**Finding the strain along [001] under uniaxial stress at which NbCrS4 (Cmmm) has the desired volume per atom**

For NbCrS4 (Cmmm), the strain along [001] under uniaxial stress is sought at which the volume per atom equals 19.18 Å³ to within 0.02 Å³. The calculations use PET-OMat-S in UPET. Calculations are possible at -2, -1, 0, +1 and +2 % and at no other settings.

A first run is made at 0 %. It gives 19.27 Å³.
The value obtained is too high. Physically, stretching a crystal usually gives it more volume. The search accordingly proceeds to -1 %, with a result of 19.18 Å³.
The result lies within the tolerance of the target value, so the search is complete after two runs.